Which of 13 crystals of four elements has a mean nearest-neighbour distance of 2.912 Å, within 0.020 Å? I calculate the mean nearest-neighbour distance one candidate at a time with WC in SIESTA.

Below, I list the known mean atomic mass of every candidate.

```
candidate	mean atomic mass (u)
Cs2LiInCl6 (Fm-3m)	60.0
AlGaIn2P4 (Pm)	56.3
MgCd2Se2S (P3m1)	73.2
GaInAsN (R3m)	68.4
AlGa3In2N6 (P31m)	45.8
Zr3HfSi3Ge (Pm)	76.1
LaNbPb2O6 (P4/mmm)	74.2
NiCu4AgSn2 (Pm)	82.3
LiHgSnSb2 (P-4m2)	114.0
SnSeSN2 (I-4m2)	51.6
FeCoNiPd (Pmmm)	70.0
Rb2KFeF6 (Fm-3m)	38.0
AlGa3Sb3P (Cm)	79.1
```

Among crystals of four elements, a higher mean atomic mass has mostly gone with a larger mean nearest-neighbour distance in earlier results. This guides which candidate I try next.

1. My first run is for Rb2KFeF6. The mean nearest-neighbour distance is 2.239 Å.
2. The result is below the target. Next is AlGa3Sb3P, whose mean atomic mass is higher at 79.1 u. It gives 2.523 Å.
3. Since the value falls short, I move to a higher mean atomic mass and choose LiHgSnSb2 (114.0 u). The result is 2.902 Å.

LiHgSnSb2 meets the target with 2.902 Å, after three runs.